# Which of the crystals that contain oxygen has the wanted mean nearest-neighbour distance

Among 11 crystals that contain oxygen, which one has a mean nearest-neighbour distance of 2.180 Å (within 0.020 Å)? We compute candidates singly with PET-OMat-S in UPET. The candidates and their known mean atomic masses:

| candidate | structure | mean atomic mass (u) |
|---|---|---|
| TiTaO4 | Cmmm | 48.80 |
| YAgO2 | P6_3/mmc | 57.19 |
| Mg2VBO6 | R3 | 20.64 |
| BaZr2PbO6 | Amm2 | 62.30 |
| SrMnFeAsO6 | R3 | 36.93 |
| ScNb2GaO8 | C222 | 35.71 |
| Ba2ScTaO6 | P4/mmm | 59.66 |
| MgHgO2 | P3m1 | 64.22 |
| HfNbNO3 | P2_1 | 55.57 |
| ZrHf2SiO8 | Cmmm | 50.36 |
| SmH3O3 | P6_3/m | 28.77 |

To choose candidates, we use a trend from earlier results: among crystals that contain oxygen, a higher mean atomic mass mostly comes with a larger mean nearest-neighbour distance.

1. TiTaO4 comes first. Its mean nearest-neighbour distance is 2.018 Å.
2. Too low, so we turn to a higher mean atomic mass and pick YAgO2 (57.19 u). The result is 2.126 Å.
3. Fitting a straight line to the last two results places the target at a mean atomic mass of about 61.39 u. BaZr2PbO6, at 62.30 u, is the closest of those left, and its result is 2.195 Å.

With this the target 2.180 Å is reached, and this crystal is our answer. The search uses three runs.